## Finding a target elastic constant C12 among crystals that contain platinum

The aim was to find, among 8 crystals that contain platinum, one whose elastic constant C12 is 96.1 GPa to within 4.0 GPa. I used rev-vdW-DF2 in VASP 6.6.1 and calculated one candidate at a time.

Values of the formation energy from earlier calculations are available for all candidates. They are listed here.

```
candidate,formation energy (eV/atom)
TaPtSe4 (P-3m1),-0.5482
NiPt3 (Cu3Au type),-0.0587
HfPtSi (half-Heusler),-0.9919
PtSe2 (CdI2 type),-0.3780
HfPtS4 (P3m1),-1.0941
PtTeO (P3m1),-0.3349
PtTe2 (CdI2 type),-0.3759
NbPtSe2S2 (P3m1),-0.6872
```

I relied on a trend seen in earlier results for crystals that contain platinum: where the formation energy is higher, the elastic constant C12 is mostly higher as well.

A first run for NbPtSe2S2 gives 40.7 GPa. That is too low, so I turned next to a crystal with a higher formation energy: PtSe2, whose formation energy is -0.3780 eV/atom. It gives 58.7 GPa. The result lies below the target, so the next candidate was NiPt3, with a higher formation energy of -0.0587 eV/atom. Its result is 207.0 GPa. A straight line through the last two results puts the target at a formation energy of about -0.2975 eV/atom. Of the remaining candidates, PtTeO comes closest (-0.3349 eV/atom), and it gives 95.6 GPa. This is the crystal sought, with a value that matches 96.1 GPa within the tolerance.